Task: find which of 10 crystals that contain copper has an elastic constant C33 of 105.47 GPa, within 9.00 GPa. The elastic constant C33 is calculated for one candidate at a time, with PET-OMat-S in UPET.

The candidates and their volume per atom, as found in earlier calculations, are as follows.

| candidate | structure | volume per atom (Å³) |
|---|---|---|
| NaLiCu2Te2 | P-3m1 | 21.25 |
| Cu7Rh | P-6m2 | 13.40 |
| Cu3Rh | R-3m | 12.57 |
| Li2Cu2MoS4 | I-42m | 18.34 |
| RbCrCuN2 | P-4m2 | 16.30 |
| TiCuIrW | P4mm | 14.61 |
| Na2LiCuTe2 | P-6m2 | 24.65 |
| In2FeCu4Mo | R-3m | 14.79 |
| VAlCoCu | P4mm | 12.38 |
| MnCuTe2 | P4/mmm | 22.11 |

The choice follows a trend seen in earlier results. For crystals that contain copper, those with a larger volume per atom mostly have a lower elastic constant C33. The first run is on VAlCoCu. It gives 187.25 GPa. Too high, so we look for a larger volume per atom. RbCrCuN2 has 16.30 Å³. It gives 111.44 GPa. That matches the target of 105.47 GPa. This is the crystal sought.